This entry finds the strain along [110] under uniaxial stress at which the minimum optical phonon frequency of SiO2 (I-42d) reaches 136.4 cm⁻¹, within 0.9 cm⁻¹. Calculations with r2SCAN+D3(BJ) in the unnamed plane-wave code supply each value. Only the settings 0, +1, +2 and +3 % are available for this search.

At 0 %, the first calculation gives 154.5 cm⁻¹. The first result, from a setting at the end of the range, lies above the target. The remaining settings all lie on one side, and the search picks +2 % from them. This run returns 142.5 cm⁻¹. A straight line through the last two runs reaches the target at about +3.0 %. The nearest available setting is +3 %, and it gives 135.8 cm⁻¹. This result is close enough to 136.4 cm⁻¹, and the search ends after three runs.

The table that follows collects the runs described above in chronological order.

| strain (%) | min. optical phonon at Γ (cm⁻¹) |
|---|---|
| 0 | 154.5 |
| 2 | 142.5 |
| 3 | 135.8 |